For ReSnSe4 (P-3m1), the pressure is sought at which the mean nearest-neighbour distance equals 2.628 Å to within 0.001 Å. Each run uses rev-vdW-DF2 in VASP. The available settings are limited to 0, 0.5, 1, 1.5 and 2 GPa.

The first run, at 0.5 GPa, gives 2.630 Å. Given that pressure usually brings the atoms closer together and that the present value is too high, the next run uses 1.5 GPa. Its result is 2.624 Å. From a linear estimate through the last two points, the target lies at about 0.83 GPa. The run at the nearest available setting, 1 GPa, gives 2.627 Å. This run is within the tolerance, and the search concludes after three runs.